We wanted to find the share of W replaced by Zr at which W7Mo (P-4m2) had a lattice parameter a of 5.0983 Å, give or take 0.0040 Å. For that we ran LAK in VASP. Only the settings 0, 3.57, 7.14 and 14.29 % are admissible for the calculations.

The first run, at 0 %, gave 5.0822 Å. That first run, at the outermost setting, gave a value that was too low. Nothing lay past it, so we went the other way to 3.57 %, and the result was 5.0999 Å. This was close enough to 5.0983 Å, so no further runs were needed. By interpolation between the runs, the setting for exactly 5.0983 Å was about 3.25 %.